We determine the pressure for which the density of TiIr3 (Cu3Au type) comes to 18.07 g/cm³, within 0.02 g/cm³, by a sequence of calculations with PET-OMat-S in UPET. At settings other than 0, 2, 4, 6 and 8 GPa, no runs could be done.

A first run is made at 0 GPa. It gives 17.82 g/cm³. It is known that pressure raises the density. With the current value too low, the search therefore moves to 2 GPa, where the result is 17.94 g/cm³. A straight line fitted through the two latest points meets the target near 4.2 GPa. The closest setting available, 4 GPa, yields 18.06 g/cm³. The result 18.06 g/cm³ at 4 GPa lies within the tolerance. The search ends after three runs.